The task is to find, among 12 crystals that contain palladium, one with a density of 6.950 g/cm³ to within 0.200 g/cm³. Candidates are calculated one by one with MACE-MPA-0 in MACE 0.3.16.

Each candidate's mean atomic mass, known beforehand, is given in the table below.

| candidate | structure | mean atomic mass (u) |
|---|---|---|
| Ni3Pd2Ir3Si8 | Cm | 74.4 |
| NiPdSi2 | Pm | 55.3 |
| Co8PdRu | P2/m | 67.9 |
| Pd8SiGe3 | P-6m2 | 91.4 |
| Fe6CoPd5 | P4/mmm | 77.2 |
| Li2PdO2 | C2 | 30.5 |
| Pd2Pt2SiGe3 | Pm | 106.1 |
| NiPd2IrGe4 | Pm | 94.3 |
| Co2NiPdSi8 | C2/m | 42.3 |
| CoPdRu2Si8 | R-3m | 49.3 |
| PdSe | P4_2/mmc | 92.7 |
| AuPdSn8 | C222 | 125.3 |

For crystals that contain palladium, earlier calculations indicate that the density is mostly higher where the mean atomic mass is higher. The selection of candidates follows this trend. Li2PdO2 is taken first. Its density is 4.607 g/cm³. The value lies below the target, so Co8PdRu, whose mean atomic mass of 67.9 u is higher, is calculated next, giving 9.555 g/cm³. From the last two results, a linear estimate suggests a mean atomic mass of about 48.2 u. The remaining candidate nearest to this is CoPdRu2Si8 (49.3 u), giving 5.485 g/cm³. Linear estimation from the last two results points to a mean atomic mass near 56.0 u. NiPdSi2, whose mean atomic mass is 55.3 u, is the closest left, and it gives 6.842 g/cm³. The result falls within the tolerance of the target, so this is the crystal being sought.